**Reaching a target strain normal to the plane in BaSrPt10 (P6/mmm) by adjusting the biaxial strain in the (0001) plane**

The question here is at which biaxial strain in the (0001) plane the strain normal to the plane of BaSrPt10 (P6/mmm) reaches 0.891 %, within 0.200 %. We answer it with PBE calculations in VASP 6.6.1. The available settings are limited to -2, -1, +1 and +2 %.

We start at +2 % and get -1.565 %.
Our current value is too low, and a crystal that is stretched in a plane usually gets thinner across it. The search therefore moves to -1 %, which gives 0.775 %.
That is within the tolerance, so the search ends here.